# Finding a crystal with a chosen maximum zone-centre phonon frequency without LO shift among crystals that contain selenium

The aim is to find, among 12 crystals that contain selenium, one with a maximum zone-centre phonon frequency without LO shift of 245.47 cm⁻¹ within 10.00 cm⁻¹. Candidates are calculated one at a time with PBEsol in the unnamed plane-wave code. The table below gives the known mean atomic mass of every candidate.

```
candidate,structure,mean atomic mass (u)
CdSnSe2,P4/mmm,97.3
BaSe,rock salt,108.2
Zn6Te3Se2S,P3m1,80.4
Zn2HgSe3,I2_12_12_1,94.7
Sn2Se3S,Fmm2,84.4
AlCuSe2,I-42d,62.1
RuSe2,rutile,86.3
MgZnSeS,R3m,50.2
Mg6SeS5,P-62m,32.1
CdAg2GeSe2S2,Fmm2,77.9
HfCu2Se3,C2/m,90.4
PbSe,rock salt,143.1
```

Among crystals that contain selenium, a higher mean atomic mass has in earlier results mostly gone with a lower maximum zone-centre phonon frequency without LO shift. The search makes use of this.

1. The calculation for Zn6Te3Se2S, the first candidate, gives a maximum zone-centre phonon frequency without LO shift of 308.69 cm⁻¹.
2. The result exceeds the target, so the search turns to a higher mean atomic mass. With CdSnSe2, whose mean atomic mass is 97.3 u, the value is 127.62 cm⁻¹.
3. From a straight line through the last two points, a mean atomic mass of about 86.3 u is expected to meet the target. RuSe2 comes closest at 86.3 u and gives 289.66 cm⁻¹.
4. A straight line through the last two results puts the target at a mean atomic mass of about 89.3 u. Of the candidates left, HfCu2Se3 comes nearest (90.4 u), and it gives 246.48 cm⁻¹.

This crystal is the one sought, and the search ends here.